Which of 15 crystals of space group I4_1/amd has a maximum zone-centre phonon frequency without LO shift of 554.5 cm⁻¹, within 20.0 cm⁻¹? Candidates are calculated one by one with PET-OMat-S in UPET 0.3.1. Mean nearest-neighbour distance of the candidates, from earlier calculations:

```
candidate  mean nearest-neighbour distance (Å)
Si                                        2.48
LuAgS2                                    2.69
ScCd2                                     3.08
NiPd                                      2.63
TaVC2                                     2.15
HfSiO4                                    1.72
Sn                                        3.09
HfCdN2                                    2.22
Ti2N                                      2.06
SrAg2S2                                   2.51
MgHfN2                                    2.20
Na2NiCl4                                  2.44
VPbO4                                     1.86
YScN2                                     2.30
NiAg                                      2.70
```

Earlier results for crystals of space group I4_1/amd show that a larger mean nearest-neighbour distance mostly comes with a lower maximum zone-centre phonon frequency without LO shift. This guides the choice of candidate. Run 1, LuAgS2: 287.9 cm⁻¹. Result too low. Next candidate YScN2, mean nearest-neighbour distance 2.30 Å, smaller than before. Result 470.6 cm⁻¹. The last two points, joined by a straight line, reach the target at mean nearest-neighbour distance ≈ 2.12 Å. Next TaVC2 (2.15 Å): 653.6 cm⁻¹. From a linear estimate, the target lies at a mean nearest-neighbour distance of about 2.23 Å. HfCdN2 has 2.22 Å and yields 519.2 cm⁻¹. This lies below the target. A crystal with a smaller mean nearest-neighbour distance is tried next: MgHfN2, at 2.20 Å. The result is 550.6 cm⁻¹. Target met. This crystal ends the search after five runs.